# Which biaxial strain in the (0001) plane gives Zn3TeS2 (P3m1) the wanted band gap

The goal is to find the biaxial strain in the (0001) plane at which the band gap of Zn3TeS2 (P3m1) comes to 0.244 eV, give or take 0.008 eV. The tool for this is LDA, run in SIESTA. Runs were possible at a fixed set of values, namely -2, -1, 0, +1 and +2 %.

We start at +1 %. The result is 0.384 eV. So far the value is too high. To learn which way to move, we also run at +2 %. That gives 0.416 eV. The step took the value further from the target. So we try 0 %, on the opposite side. There the value is 0.348 eV. Following a straight line through the last two points leads to about -3.1 %. The nearest setting on offer is -2 %, and it yields 0.248 eV. This result is close enough to the target of 0.244 eV. The search is over after four runs.